Which of 11 crystals that contain nickel has a maximum zone-centre phonon frequency without LO shift of 232.96 cm⁻¹, within 4.00 cm⁻¹? This was determined by calculating the maximum zone-centre phonon frequency without LO shift of one candidate at a time in MACE with MACE-MPA-0.

Values of mean atomic mass are known in advance for all candidates and are shown below.

| candidate | structure | mean atomic mass (u) |
|---|---|---|
| NiMoSi | half-Heusler | 61 |
| Al5Ni | R-3c | 32 |
| Mn3Ni8Pt | C2/m | 69 |
| FeNi3B4 | Pm | 34 |
| Ni4SiGe3 | R3 | 60 |
| NiSnC | half-Heusler | 63 |
| Al3NiRhIr | P3m1 | 72 |
| Fe2Ni9Pd | Cmmm | 62 |
| Al3Ni2Cu | Cmmm | 44 |
| Fe3Co4Ni5 | P4/mmm | 58 |
| InNi3 | Cu3Au type | 73 |

Since earlier results for crystals that contain nickel show that a lower maximum zone-centre phonon frequency without LO shift is mostly found together with a higher mean atomic mass, the candidates were chosen accordingly.

1. For Fe2Ni9Pd, taken as the first candidate, 262.61 cm⁻¹ is obtained.
2. This is too high, so a crystal with a higher mean atomic mass is taken next: NiSnC, with a mean atomic mass of 63 u. It gives 249.32 cm⁻¹.
3. The value is too high. A candidate with a higher mean atomic mass, Mn3Ni8Pt at 69 u, was calculated next and yields 282.71 cm⁻¹.
4. Against expectation from mean atomic mass, the result for Mn3Ni8Pt is further off. Thus mean atomic mass is not all that counts, and the search proceeds. To bring the result down, InNi3 was tried, having a higher mean atomic mass of 73 u. It gives 231.04 cm⁻¹.

The search therefore stops here, since this is the crystal that was sought.